I searched 10 crystals that contain tin for a minimum direct gap of 1.1 eV within 0.1 eV. The minimum direct gap of each candidate was computed individually with HSE06 in the unnamed code. The crystal structures were relaxed beforehand with a different method, r2SCAN.

The search draws on the known mean atomic mass of each candidate, given in this table.

```
candidate           mean atomic mass (u)
MgAg2SnSe4 (I-42m)                  84.3
Ti2SnPbO6 (P4/mmm)                  51.8
CsSnP (P4/nmm)                      94.2
Cu2ZnSnS4 (P-42c)                   54.9
CdSn5Se6 (C2/m)                     98.3
HfSn3O8 (C2/m)                      55.2
PtSnSe4 (Imma)                     104.9
SrCaSn2O6 (P4/mmm)                  46.1
CdSnAs2 (I-42d)                     95.2
HfSnPb2O6 (P4/mmm)                  80.8
```

Earlier results for crystals that contain tin show that those with a higher mean atomic mass mostly have a smaller minimum direct gap, and I used this to guide the choice. I began with CdSn5Se6, which gave 0.4 eV. This is too low, so I turned to a crystal with a lower mean atomic mass: MgAg2SnSe4, whose mean atomic mass is 84.3 u. It gave 1.0 eV. This crystal is the one that was sought, and the search ended after two runs.